I looked for the biaxial strain in the (010) plane that gives AuSn4 (Ccce) a mean nearest-neighbour distance of 2.8671 Å, allowing 0.0010 Å either way. The calculations use PBEsol in VASP. The available runs cover -0.75, 0, +0.75 and +1.5 % and nothing in between.

Starting at 0 %, I obtain 2.8608 Å. At this point the value was too low, and it is known that stretching a crystal usually moves its atoms apart. Following that, I tried +1.5 %, which gave 2.8695 Å. From a straight line through the last two runs I expect the target near +1.09 %, so I go to +0.75 %, the closest available. The result is 2.8643 Å. I found no setting that works. +0.75 % and +1.5 % are neighbouring settings, and the target of 2.8671 Å lies between their results, but neither result is within the tolerance. The closer one is +1.5 %, at 2.8695 Å. A straight line between the two results reaches the target at about +1.15 %.